Aim: find the share of K replaced by Rb at which KNbO3 (R3m) has an effective electron mass of 1.330 mₑ, within 0.040 mₑ. The runs use MVS in VASP 6.6.1. The crystal structures had been relaxed beforehand with HSE06. We can run at 0, 33.3, 66.7 and 100 % and at no other settings.

First run at 66.7 %: 1.221 mₑ.

The value is below the target. With only one point the direction is unknown, so we try 100 %, which gives 1.398 mₑ.

Search ends without a match. The target of 1.330 mₑ falls between the results for 66.7 % and 100 %, adjacent settings, and both miss by more than the tolerance. Best available: 100 %, giving 1.398 mₑ. Linear interpolation puts the target at roughly 87 %.